**Tuning the transverse strain of Ba2ZrTiO6 (P4/mmm) by strain along [001] under uniaxial stress**

Calculations with MACE-MPA-0 in MACE are used to find a suitable strain along [001] under uniaxial stress for Ba2ZrTiO6 (P4/mmm). The target is a transverse strain of -0.194 %. The tolerance is 0.020 %. Calculations are restricted to the settings -1, -0.5, +0.5 and +1 %.

A first calculation is made at +1 %. It returns -0.246 %.

The value so far is too low. Since a crystal that is stretched in one direction usually shrinks across it, the next setting is taken from the side this points to. That setting is +0.5 %. It gives -0.124 %. The search ends without a match. The settings +0.5 % and +1 % are adjacent, and their results bracket the target of -0.194 %. Neither is close enough. The nearest result is -0.246 %, from +1 %. Interpolating linearly between them gives about +0.79 %.